# Selection of crystals that contain scandium by maximum zone-centre phonon frequency without LO shift

The task is to identify which of 11 crystals that contain scandium has a maximum zone-centre phonon frequency without LO shift of 635.1 cm⁻¹, within 20.0 cm⁻¹. The maximum zone-centre phonon frequency without LO shift is calculated for one candidate at a time with PET-OMAD-S in UPET 0.3.1.

The table below lists the bulk modulus of each candidate, as known from earlier calculations.

| candidate | bulk modulus (GPa) |
|---|---|
| ScZn (CsCl type) | 74.9 |
| Li2ScTaSe4 (P2/m) | 55.5 |
| Sc3AlInN5 (Cm) | 203.8 |
| Sc4ZnGa2Ru (R-3m) | 95.7 |
| ScGaCu2 (Heusler) | 108.6 |
| NaScPd2 (P4/mmm) | 48.6 |
| ScGa3 (Cu3Au type) | 77.8 |
| YSc3In2N6 (Amm2) | 179.9 |
| ScRh (CsCl type) | 139.3 |
| ScB3N4 (P-43m) | 266.2 |
| Sc2Al3Ga3N8 (Pm) | 173.8 |

For crystals that contain scandium, earlier results indicate that the maximum zone-centre phonon frequency without LO shift is mostly higher where the bulk modulus is higher. This trend is used to select the next candidate.

The first candidate is YSc3In2N6, whose maximum zone-centre phonon frequency without LO shift comes out as 589.2 cm⁻¹.

With the result too low, a candidate with a higher bulk modulus is selected, namely Sc3AlInN5 at 203.8 GPa. It yields 645.2 cm⁻¹.

The search concludes with Sc3AlInN5, whose value of 645.2 cm⁻¹ is within tolerance of the target of 635.1 cm⁻¹.